### Tuning the density of Ga4SbAs3 (Cm) by strain along [001] under uniaxial stress

The target is a density of 5.48 g/cm³ for Ga4SbAs3 (Cm), with a tolerance of 0.01 g/cm³. We vary the strain along [001] under uniaxial stress and compute each setting with LDA in SIESTA 5.4.2. Runs are possible only at -1.5, 0, +1.5 and +3 %, and the search therefore stays within this set.

Starting at 0 %, we find 5.44 g/cm³.

So far the value is too low. We know that stretching a crystal usually lowers its density. The next run therefore uses -1.5 % and returns 5.48 g/cm³. The value falls within the tolerance. We stop the search.